### GeSnO4 (Cmmm): mean nearest-neighbour distance against pressure

At which pressure does the mean nearest-neighbour distance of GeSnO4 (Cmmm) come to 1.9137 Å? The answer is found by calculations with PBEsol in VASP. A deviation of up to 0.0010 Å is accepted. The available settings are limited to 0, 2.5, 5 and 7.5 GPa.

At 2.5 GPa, the first run gives 1.9211 Å.

The value so far is too high. Since pressure usually brings the atoms closer together, the next setting is taken from the side this points to. That setting is 7.5 GPa. It gives 1.9068 Å.

The last two results define a straight line. This line meets the target at about 5.1 GPa. The next run uses the nearest setting, 5 GPa, and gives 1.9137 Å.

The result is close enough to the target. The search finishes after three runs.